At what pressure does the density of FeS2 (Pnnm) come to 5.359 g/cm³? A result within 0.020 g/cm³ is accepted, and each run is made with PBEsol in VASP 6.6.1. The settings at which a calculation may be performed are restricted to 0, 5, 10 and 15 GPa.

A starting value of 5.103 g/cm³ is obtained at 0 GPa. The next setting is fixed by the observation that pressure raises the density. As the present value is too low, the run is made at 5 GPa. It gives 5.243 g/cm³. From a linear estimate based on the last two results, the target should be reached near 9.1 GPa. The run is therefore made at 10 GPa, the closest setting available, and 5.371 g/cm³ is obtained. The target of 5.359 g/cm³ is thus met within the tolerance, and the search is complete after three runs.